Among 13 crystals of space group R3m that contain phosphorus, the search looks for one whose band gap comes to 1.4 eV, give or take 0.1 eV, calculating candidates one by one with WC in SIESTA 5.4.2.

Previous calculations supply the starting point here, namely the formation energy of each candidate:

```
candidate   formation energy (eV/atom)
GaIn3P4                         −0.223
Al5Sb2P3                        −0.337
Ga5Sb2P3                        −0.206
InBP2                            0.130
ZnAlPSe                         −0.590
B5Sb2P3                          0.017
AlIn6As3P4                      −0.231
Ga2AsP                          −0.350
Ga3In2Sb4P                      −0.074
Al2AsP                          −0.529
AlGaAsP                         −0.428
AlSb6As3P4                       0.150
In2AsP                          −0.203
```

Past results for crystals of space group R3m that contain phosphorus suggest that a higher formation energy mostly comes with a smaller band gap. The search leans on that tendency when picking candidates.

1. The first candidate is Al5Sb2P3, and its band gap comes out at 0.3 eV.
2. The value lies below the target. A lower formation energy is needed, and ZnAlPSe, with −0.590 eV/atom, gives 2.1 eV.
3. A straight line through the last two results puts the target at a formation energy of about −0.492 eV/atom. Of the crystals left, Al2AsP comes closest with −0.529 eV/atom, and it gives 1.3 eV.

With that, the target of 1.4 eV is met within the tolerance, and the search has found its crystal after three runs.